The task is to find the biaxial strain in the (10-10) plane at which LiBr (NiAs type) has a static permittivity of 12.20, within 0.10. The runs use PBE in Quantum ESPRESSO 7.5. Only the following settings are available: -3, -2, -1 and 0 %.

Start at 0 %. Result: 14.24.

A value that is too high at an end setting leaves one direction open. The search takes that direction. −1 % gives 13.32.

The last two runs define a straight line. It hits the target near −2.2 %. The run at −2 %, the nearest setting, gives 12.68.

By a linear estimate the target lies near −2.8 %. The nearest setting available is −3 %. Result: 12.26.

The tolerance is met. The search stops here.